The task is to find the number of layers that brings the electron affinity of MoSe2 (P6_3/mmc) to 3.880 eV, within 0.020 eV. Each run is a calculation with LDA in PySCF 2.15.1. All crystal structures had been optimized with PBE+D3(BJ) before the calculations. Only the settings 1, 2, 3 and 4 layers are available for the calculations.

The first run is at 3 layers. It gives 4.226 eV. This is too high. One run alone does not tell us which way to go, so we try 1 layer. It gives 3.869 eV. The value matches the target within the tolerance. The search is complete after two runs.